**Search over thickness of a film with (010) faces for a target mean nearest-neighbour distance in Zr2HfTiN2 (Amm2)**

At what thickness of a film with (010) faces does the mean nearest-neighbour distance of Zr2HfTiN2 (Amm2) come to 2.168 Å, within 0.001 Å? To answer this, we carried out PBE calculations with Quantum ESPRESSO. The setting can take only the values 3.8, 7.7, 11.5 and 15.4 Å, and no other values were available for the calculations.

Starting at 3.8 Å, we obtain 2.149 Å.
Because the first run was made at an extreme setting and its value came out too low, the search can move in one direction only. With 11.5 Å, the result is 2.174 Å.
Since the target falls between the values at 3.8 Å and 11.5 Å, we chose 7.7 Å, which lies between them. This gives 2.168 Å.
This is within the tolerance of the target, and the search ends here.